Which of these 13 point defects in crystals that contain zirconium has a change in volume per atom of 0.97 %, within 0.20 %? I calculated the change in volume per atom one candidate at a time with r2SCAN+D3(BJ) in VASP. Here is the distance to the site's neighbours for each candidate, taken from earlier calculations.

| candidate | crystal structure | defect | mean distance to neighbours (Å) |
|---|---|---|---|
| ZrTiTeSe3 | Pm | Hf-doped, cell of 24 atoms | 2.692 |
| Zr2TiSe6 | C2/m | Ta-doped, cell of 27 atoms | 2.592 |
| ZrHf2Se4S2 | Cm | Cl-doped, cell of 27 atoms | 2.697 |
| ZrSe2 | CdI2 type | Lu-doped, cell of 27 atoms | 2.763 |
| ZrTiPt2Te8 | P2/m | 12.5% Bi | 2.771 |
| ZrCl4 | P2/c | Se-doped, cell of 30 atoms | 2.517 |
| ZrHf3Se3S5 | Cm | V-doped, cell of 24 atoms | 2.486 |
| ZrPt2Se6 | P-3m1 | I-doped, cell of 36 atoms | 2.736 |
| ZrSnSe4 | P-3m1 | Ga-doped, cell of 24 atoms | 2.625 |
| ZrHfTeS3 | P3m1 | V-doped, cell of 24 atoms | 2.449 |
| ZrHf2Se3S3 | P3m1 | 12.5% Nb | 2.572 |
| Zr3Te2 | I4/mmm | I-doped, cell of 25 atoms | 3.003 |
| ZrHfTa2Se8 | P2/m | 12.5% As | 2.607 |

Past results on point defects in crystals that contain zirconium point one way. A larger distance to the site's neighbours usually comes with a larger change in volume per atom, and that helps decide what to try.

First candidate: Cl-doped ZrHf2Se4S2. Its change in volume per atom comes out at -0.74 %. Too low. Going to a larger distance to the site's neighbours, I picked ZrTiPt2Te8 with 12.5% Bi (2.771 Å), which gives 0.84 %. That is the one. Finished after two runs.